Mean nearest-neighbour distance of Al6CuIr (P-6m2) tuned by pressure

Task: find the pressure at which the mean nearest-neighbour distance of Al6CuIr (P-6m2) reached 2.4777 Å, within 0.0020 Å. Calculations were run with PET-OMat-S in UPET 0.3.1. Settings available for the runs: 0, 1.5, 3 and 6 GPa. Nothing in between could be run.

Run 1 was made at 0 GPa and gave 2.5178 Å. Result too high. Because pressure usually brings the atoms closer together, the search moved to 1.5 GPa, which returned 2.5070 Å. From a straight line through the last two points, the target lay at about 5.6 GPa. At 6 GPa, the nearest available setting, the result was 2.4775 Å. That met the target within the tolerance. The search was closed after three runs.